We look for the pressure at which NaCl (rock salt) has a linear thermal expansion coefficient at 300 K of 19 ×10⁻⁶/K, within 1 ×10⁻⁶/K. All runs use PBEsol in VASP 6.6.1. Runs are possible only at 0, 2, 4 and 6 GPa.

We start at 4 GPa and obtain 22 ×10⁻⁶/K. The value is too high. With one run the direction is unknown, so we try 6 GPa, which gives 18 ×10⁻⁶/K. That lies within tolerance of the target of 19 ×10⁻⁶/K. The search ends after two runs.